Finding the strain along [0001] under uniaxial stress that gives RuBiO3 (R3c) a chosen density

For RuBiO3 (R3c), I searched for the strain along [0001] under uniaxial stress that gives a density of 9.66 g/cm³ within 0.01 g/cm³, using calculations with r2SCAN in VASP. Only -1.2, 0, +1.2 and +2.4 % could be used as settings in my runs.

For a starting point I chose 0 %. This gave 9.80 g/cm³. The value so far was too high. Since stretching a crystal usually lowers its density, I moved to +2.4 %, which gave 9.66 g/cm³. Since this lies within the tolerance, I took it as the final result and stopped.